## Crystals of two elements: identification of a crystal with a specified band gap

The search covers 10 crystals of two elements, with the aim of finding a band gap of 4.77 eV (tolerance 0.30 eV). Candidates were calculated one after another with SCAN in GPAW 26.7.0. Structural relaxation was carried out beforehand with PBEsol.

For all candidates, the mean atomic mass is already known and is given in the following table.

| candidate | structure | mean atomic mass (u) |
|---|---|---|
| MnHg | CsCl type | 127.8 |
| MnGa | CsCl type | 62.3 |
| AlF3 | R-3c | 21.0 |
| KF | rock salt | 29.0 |
| IrMo | WC type | 144.1 |
| AgAu | P4/mmm | 152.4 |
| HfO2 | P4_2/nmc | 70.2 |
| Pd2Si | P-62m | 80.3 |
| Si3N4 | I-43d | 20.0 |
| SiO2 | Ima2 | 20.0 |

The choice of candidates relied on earlier results for crystals of two elements, in which the band gap is mostly smaller where the mean atomic mass is higher.

The calculation for Pd2Si, taken first, yields 0.00 eV.

To raise the result, a candidate with a lower mean atomic mass was selected: Si3N4, with 20.0 u. It gives 4.72 eV.

This crystal meets the criterion, and the search stops here.